Out of 10 crystals that contain iridium, one with a degree of spin polarisation near the Fermi level of 24.05 % is sought, within 2.00 %. Each candidate is calculated in turn with r2SCAN in VASP. The mean atomic mass of every candidate is known beforehand:

| candidate | mean atomic mass (u) |
|---|---|
| Co7Ir3 (P3m1) | 98.92 |
| FeNi2Ir3Si3 (P3m1) | 92.68 |
| Ca2IrSnO6 (P4/mmm) | 48.71 |
| FeIr7 (Fm-3m) | 175.17 |
| VIrO4 (Cmmm) | 51.19 |
| HfFeIr6 (Fm-3m) | 173.46 |
| TiIrO3 (R3c) | 57.62 |
| Al3Co2Ir (P4/mmm) | 65.17 |
| Co3Ni3Ir (R3m) | 77.87 |
| CoCuRhIr (P3m1) | 104.40 |

Previous results for crystals that contain iridium suggest a link: a higher mean atomic mass mostly comes with a lower degree of spin polarisation near the Fermi level. The choice of candidates follows this.

1. First comes Al3Co2Ir, with a degree of spin polarisation near the Fermi level of 43.23 %.
2. Since the value is too high, Co7Ir3 is chosen next for its higher mean atomic mass, 98.92 u. It gives 37.67 %.
3. That is too high, so the next candidate has a higher mean atomic mass: CoCuRhIr, with 104.40 u. It gives 17.73 %.

The search ends without a match. Based on the results so far and the rule that guided the search, the wanted crystal should have a mean atomic mass between 98.92 u and 104.40 u. None of the untried candidates falls in that range. The closest result was that of CoCuRhIr, at 17.73 %.